Search among crystals that contain mercury for a given effective electron mass

Among 15 crystals that contain mercury, a crystal with an effective electron mass of 0.275 mₑ ± 0.010 mₑ is sought. Candidates are calculated one by one with r2SCAN in GPAW 26.7.0. Lattice parameters and atomic positions come from an earlier relaxation with PBEsol.

Table: band gap of the candidates, from earlier calculations.

| candidate | band gap (eV) |
|---|---|
| AlInHgSe4 (I-4) | 1.423 |
| Rb4HgP2 (R-3m) | 1.114 |
| HgF2 (fluorite) | 1.676 |
| NaLiHgTe2 (P-4m2) | 0.811 |
| Ga2HgTe4 (I-4) | 1.132 |
| Cs2HgSe2 (Pbam) | 2.296 |
| K4HgP2 (R-3m) | 1.354 |
| Al2HgTe4 (I-4) | 1.507 |
| In2HgTe4 (I-4) | 0.973 |
| Ga2HgS4 (I-4) | 2.193 |
| Zn2CdHgSe4 (P3m1) | 0.678 |
| ZnCdHg2Te4 (I-42m) | 0.526 |
| Li2HgSiTeSe3 (Cm) | 1.355 |
| MgHg2Te3 (P3m1) | 0.361 |
| Na2HgSiTeSe3 (Cm) | 0.959 |

Earlier results for crystals that contain mercury show that those with a larger band gap mostly have a larger effective electron mass. This guides the choice of candidates. The search begins with In2HgTe4, for which the calculated effective electron mass is 0.096 mₑ. The result is too low. HgF2, with a larger band gap of 1.676 eV, follows and gives 0.319 mₑ. From the last two results, a linear estimate places the target at a band gap of about 1.537 eV. The candidate nearest to this is Al2HgTe4, with a band gap of 1.507 eV. It gives 0.283 mₑ. This is within the tolerance of the target, so this crystal is the one sought.